**Matching a desired band gap across crystals of space group Cmc2_1**

Calculations with GPAW 26.7.0 at the LDA level were carried out candidate by candidate to find which of 9 crystals of space group Cmc2_1 has a band gap of 0.71 eV within 0.10 eV. Prior to these calculations, all structures were relaxed with PBEsol. The mean atomic mass of each candidate, which was already known, is listed in the following table.

| candidate | mean atomic mass (u) |
|---|---|
| GePbO2 | 78.0 |
| Ag2GeO3 | 56.1 |
| B2O3 | 13.9 |
| Al2InAs3 | 65.6 |
| BaCa2Bi2 | 127.1 |
| Ga3AsP2 | 57.7 |
| AlIn2As3 | 80.2 |
| Ge2N2O | 37.9 |
| NiPt3Si4 | 94.5 |

Earlier results for crystals of space group Cmc2_1 show that those with a higher mean atomic mass mostly have a smaller band gap. This guides the choice among the candidates. For the first candidate, GePbO2, the calculation gives 1.45 eV. With the result above the target, we turned to NiPt3Si4, whose mean atomic mass of 94.5 u is higher, and found 0.00 eV. On a linear estimate from the two most recent results, the target corresponds to a mean atomic mass near 86.4 u. The closest remaining candidate is AlIn2As3, at 80.2 u. Its result is 0.25 eV. The search therefore concludes without finding a suitable crystal. According to the guiding rule and the values obtained so far, the mean atomic mass of the wanted crystal should lie between 78.0 u and 80.2 u, but every untried candidate lies outside this window. The nearest value, 0.25 eV, was found for AlIn2As3.